Runs with Stillinger-Weber in LAMMPS were used to locate the share of S replaced by Se at which the lattice parameter a of WMoTe2S2 (single layer) equals 3.419 Å to within 0.003 Å. Runs are restricted to the following settings: 0, 25, 50, 75 and 100 %.

At 100 %, the first calculation gives 3.430 Å.

The first result, taken at the outermost setting, exceeded the target. The search can only move one way from there, so 75 % followed, giving 3.413 Å.

There is no setting between 75 % and 100 %, and the target of 3.419 Å sits between their results without either being within the tolerance. The closest is 75 %, giving 3.413 Å. A linear estimate for the target is about 84 %.